## Search over shear strain between [100] and [001] for a specified mean nearest-neighbour distance of In4Bi3Sb (Pmma)

Using PET-OMat-S in UPET 0.3.1, runs on In4Bi3Sb (Pmma) are made at several values of shear strain between [100] and [001] until the mean nearest-neighbour distance comes to 3.0879 Å, within 0.0008 Å. The accessible settings are limited to 0, +2.25, +4.5 and +6.75 %, and the answer is therefore confined to these values.

The first run, at 0 %, gave 3.0932 Å.

Because the first run was made at the extreme setting and its result was too high, the search can proceed in one direction only. The run at +4.5 % followed and gave 3.0853 Å.

A straight line through the last two runs reaches the target at about +3.0 %. The nearest available setting, +2.25 %, gave 3.0893 Å.

No available setting gives a result within the tolerance. The two settings on either side of the target of 3.0879 Å are +2.25 % and +4.5 %, and the closer of them is +2.25 %, which gave 3.0893 Å. Linear interpolation between their results indicates a setting of about +3.0 %.